At what biaxial strain in the (010) plane does the mean nearest-neighbour distance of HfZn2SnO6 (P2_1/c) come to 2.054 Å, within 0.001 Å? Calculations with MACE-MPA-0 in MACE 0.3.16 will settle this. The calculations are limited to a fixed set of settings, namely -3, -1.5, 0, +1.5 and +3 %, and no values in between are available.

Starting at 0 %, we find 2.046 Å. The value so far is too low. Since stretching a crystal usually moves its atoms apart, the next setting should lie on the side this indicates, and so we take +1.5 %, which gives 2.054 Å. This result is within the tolerance, so the search is finished.